Adjusting the pressure to set the lattice parameter a of Ga6AgIr (P-6m2)

This search aims to find the pressure at which Ga6AgIr (P-6m2) attains a lattice parameter a of 4.362 Å, to within 0.003 Å, using PBEsol calculations in GPAW. Only the settings 0, 2, 4 and 6 GPa were available for the calculations, and any answer must be drawn from them.

At 0 GPa, the initial run gives 4.422 Å.

The value so far was too high. Because pressure usually shortens the lattice parameters, the next run used 2 GPa, which gave 4.399 Å.

From the last two runs, a linear estimate puts the target at roughly 5.2 GPa. At 6 GPa, the closest setting available, the result is 4.361 Å.

This meets the target of 4.362 Å within the tolerance, and the search stops.